Using VASP 6.6.1 with PBEsol, we search for the biaxial strain in the (001) plane that brings the minimum optical phonon frequency of Cs2BrCl (P4/mmm) to 34.4 cm⁻¹ within 0.5 cm⁻¹. The accessible settings are restricted to 0, +1.2, +2.4 and +3.6 %.

The search begins at 0 %, with a result of 38.1 cm⁻¹. The first run used a setting at one end of the available range and gave a value above the target, so only settings on one side remain. The next run, at +1.2 %, gives 35.8 cm⁻¹. Linear estimation from the two latest runs gives about +1.9 %. The nearest available setting is +2.4 %, which returns 33.2 cm⁻¹. No available setting meets the tolerance. The target 34.4 cm⁻¹ falls between the results for +1.2 % and +2.4 %, of which +2.4 % comes closest at 33.2 cm⁻¹, and a straight line between them reaches the target near +1.8 %.